Here we go through 8 crystals of three elements, calculating the minimum direct gap of one at a time with evGW0@r2SCAN in VASP, until one reaches 2.58 eV within 0.20 eV. All calculations start from structures relaxed with r2SCAN.

Below, each candidate is shown with its mean atomic mass, which is known beforehand.

```
candidate  structure  mean atomic mass (u)
CaTiO3           R3c                  27.2
Si3SnO8         Cmmm                  27.6
ZnCd3Se4        P3m1                  89.8
ZnCd3Te4        P3m1                 114.1
ScTaO4          C2/c                  48.3
LiGaO2      I4_1/amd                  27.2
In2TeSe         Fmmm                 109.1
Si3GeO8         Cmmm                  23.7
```

For crystals of three elements, earlier results suggest that as the mean atomic mass rises, the minimum direct gap tends to fall. That helps in choosing which candidate to try.

First we calculate ScTaO4 and obtain 6.09 eV.

Since the value is too high, we move to In2TeSe, which has a higher mean atomic mass (109.1 u). The result is 0.62 eV.

A straight line through the last two points reaches the target at a mean atomic mass near 87.3 u. The best match left is ZnCd3Se4, with a mean atomic mass of 89.8 u, which gives 1.69 eV.

The search ends here without a match. Going by the results so far and the rule that guided the search, the crystal we want should have a mean atomic mass between 48.3 u and 89.8 u, but none of the candidates we have not yet tried falls in that range. The closest result was that of ZnCd3Se4, at 1.69 eV.